Adjusting biaxial strain in the (010) plane to reach a target in-plane stress for NbV (Cmmm)

Calculations with PBE in GPAW are used to find the biaxial strain in the (010) plane that gives NbV (Cmmm) an in-plane stress of 1.92 GPa, with a tolerance of 0.50 GPa. Runs are available at -2.4, -1.2, +1.2 and +2.4 % and at no intermediate or further settings.

At +2.4 %, the first calculation gives 3.39 GPa. Because more stretching needs more tensile stress, a value that is too high indicates which side to search. The next setting was −1.2 %, and the result was −2.61 GPa. The straight line through the two most recent results crosses the target at about +1.5 %. At +1.2 %, the nearest setting available, the result is 2.07 GPa. This is within the tolerance, so the search ends after three runs.